### Searching crystals that contain cerium for a wanted elastic constant C44

The question was which of these 8 crystals that contain cerium has an elastic constant C44 of 69 GPa, give or take 1 GPa. I ran the candidates one by one with PBE in VASP 6.6.1. Earlier calculations give the mean nearest-neighbour distance for each candidate:

```
candidate  structure  mean nearest-neighbour distance (Å)
CeNi2SiGe       I4mm                               2.4895
CeMg       CsCl type                               3.3319
BaCeO2F2         R3m                               2.3558
CeCuSnH        P-3m1                               2.1915
CeS        rock salt                               2.8405
CeB6           Pm-3m                               1.8333
CeCuGeH        P-3m1                               2.1336
CeO2        fluorite                               2.3658
```

I chose by mean nearest-neighbour distance. In earlier results for crystals that contain cerium, crystals with a larger mean nearest-neighbour distance mostly have a lower elastic constant C44. First up was CeMg. The result was 40 GPa. The result was below the target. So I went to a smaller mean nearest-neighbour distance and chose BaCeO2F2 (2.3558 Å). That gave 47 GPa. That falls short. A crystal with a smaller mean nearest-neighbour distance should help, so I ran CeB6, whose mean nearest-neighbour distance is 1.8333 Å. It gave 72 GPa. The result was above the target. So I went to a larger mean nearest-neighbour distance and chose CeCuGeH (2.1336 Å). That gave 69 GPa. This one fits, so I stopped here.